### Adjusting number of layers to reach a target ionisation energy in MoSe2 (P6_3/mmc)

Target for this series: an ionisation energy of 5.228 eV for MoSe2 (P6_3/mmc), within 0.020 eV, by adjusting the number of layers. Calculations are done with r2SCAN+D3(BJ) in VASP 6.6.1. It should be recorded that runs were possible at 1, 2, 3 and 5 layers and at no other settings.

The initial run at 1 layer returned 5.549 eV.

Because the first run was made at the extreme setting and its result was too high, the search can proceed in one direction only. The run at 2 layers followed and gave 5.315 eV.

The last step went in the right direction but not far enough. The next run, at 3 layers, gave 5.221 eV.

This result falls within the accepted tolerance around the target of 5.228 eV. No further setting was tested.

The runs described above are listed below in the order in which they were carried out.

| layers | ionisation energy (eV) |
|---|---|
| 1 | 5.549 |
| 2 | 5.315 |
| 3 | 5.221 |